Finding a crystal with a specified minimum direct gap among crystals that contain lead

This search looks for a minimum direct gap of 0.813 eV, within 0.050 eV, among 11 crystals that contain lead. Each candidate is calculated in turn with LDA in CP2K. The following table lists the mean nearest-neighbour distance of every candidate from earlier calculations.

| candidate | structure | mean nearest-neighbour distance (Å) |
|---|---|---|
| Pb7Bi4Se13 | C2/m | 2.8610 |
| Si5Sn2Pb | P-42m | 2.4512 |
| SnPbTe2 | P4/nmm | 3.1305 |
| Cd4Pb4SeS7 | Cm | 2.5934 |
| PbO | Pbcm | 2.2013 |
| Pb2SeS | P3m1 | 2.8667 |
| SiPbAsP | R3m | 2.3505 |
| MgPb2Se3 | P-3m1 | 2.8787 |
| MgPbSeS | P-6m2 | 2.7788 |
| Hg2Pb2Te3Se | Pm | 2.8082 |
| Cd4Pb2Se3S3 | P3m1 | 2.5944 |

The choice of candidates follows a trend in earlier results for crystals that contain lead. There, a larger mean nearest-neighbour distance mostly comes with a smaller minimum direct gap.

1. PbO is calculated first. The result is 2.206 eV.
2. The result is too high. We therefore pick a crystal with a larger mean nearest-neighbour distance: Hg2Pb2Te3Se, at 2.8082 Å. It gives 0.278 eV.
3. The last two results define a straight line. It meets the target at a mean nearest-neighbour distance of roughly 2.6398 Å. We take Cd4Pb2Se3S3 (2.5944 Å), the nearest candidate left, and obtain 0.931 eV.
4. The value lies above the target, so we move to a larger mean nearest-neighbour distance. MgPbSeS has 2.7788 Å and gives 0.813 eV.

It matches 0.813 eV within the tolerance. The search ends after four runs.